This search goes through 10 crystals of space group P3m1 one at a time, calculating the shear modulus with PBE+D3(BJ) in Quantum ESPRESSO 7.5, until one reaches 31 GPa within 1 GPa.

The table gives the volume per atom of each candidate, taken from earlier calculations.

| candidate | volume per atom (Å³) |
|---|---|
| SnSeS | 24.03 |
| Mg2IBr3 | 28.19 |
| Sn2I3Br | 38.52 |
| Al4SeS3 | 22.17 |
| Bi2Te2ICl | 34.77 |
| Be3CS | 10.09 |
| In4SeS3 | 27.01 |
| Sb2Te2ICl | 32.79 |
| Pb2I3Br | 40.19 |
| AlGaSeS | 22.98 |

Earlier results for crystals of space group P3m1 suggest that the shear modulus is mostly lower where the volume per atom is larger, and the search uses this as a guide.

For Mg2IBr3, the first candidate, the shear modulus is 11 GPa. That is too low, so next is a crystal with a smaller volume per atom: Be3CS, at 10.09 Å³. It gives 31 GPa. This meets the target of 31 GPa, so it is the crystal in question.